The aim is to determine the strain along [11-20] under uniaxial stress at which the volume per atom of Ga2InN3 (P6_3mc) reaches 13.31 Å³ to within 0.01 Å³. The question is addressed through calculations with PET-OMat-S in UPET. Runs were possible at 0, +1, +2 and +3 % only, and the discussion below is confined to these settings.

Beginning at 0 %, the first run returns 13.17 Å³. At +2 %, the calculation gives 13.31 Å³. This setting was selected because the preceding value was too low and because stretching a crystal usually gives it more volume. With this result, the target of 13.31 Å³ is met within the tolerance, and the search concludes after two runs.